The task is to find the biaxial strain in the (001) plane at which NaBiS2 (I4_1/amd) has a density of 5.39 g/cm³, to within 0.02 g/cm³. The answer is sought through PET-MAD-S 1.6 calculations in UPET. Only the settings -2, -1, 0, +1 and +2 % may be used for the runs.

Starting at 0 %, one obtains 5.26 g/cm³. The last value was too low, and stretching a crystal usually lowers its density. Accordingly, -2 % is tried next and yields 5.42 g/cm³.

With the target between the values for -2 % and 0 %, the next calculation is made at -1 %, yielding 5.34 g/cm³. Between the adjacent settings -2 % and -1 % the result passes through the target of 5.39 g/cm³, but neither value is within the tolerance. The best available is -2 %, at 5.42 g/cm³. By linear interpolation the target would be reached at about -1.6 %.